At which biaxial strain in the (001) plane does the minimum direct gap of ZrSnO4 (C2) reach 2.556 eV, within 0.005 eV? Calculations with LDA in GPAW answer this. Relaxation of the structures was done earlier, using r2SCAN. A run can be set up at 0, +0.5, +1 and +1.5 %, but not at any other setting.

The first setting is 0 %, and it gives 2.587 eV. The first run used a setting at one end of the range, and its result was too high. Only settings on one side of it remain. The next run uses +0.5 % and gives 2.554 eV. That lies within the tolerance around the target of 2.556 eV. The search stops here.